### Search over biaxial strain in the (001) plane for a wanted mean nearest-neighbour distance of Y2ZnRh (P4/mmm)

It was to be found at which biaxial strain in the (001) plane the mean nearest-neighbour distance of Y2ZnRh (P4/mmm) comes to 2.997 Å, within 0.003 Å. For this, calculations were run with WC in SIESTA. Calculations are restricted to the settings -3, -1.5, 0, +1.5 and +3 %, and no others can be run.

The first run, at +1.5 %, gave 2.982 Å.

Because the result so far was too low and stretching a crystal usually moves its atoms apart, +3 % was chosen next. It gave 2.998 Å.

The target of 2.997 Å is met within the tolerance, so no further runs were needed.

An interpolation between the runs places exactly 2.997 Å at about +2.91 %.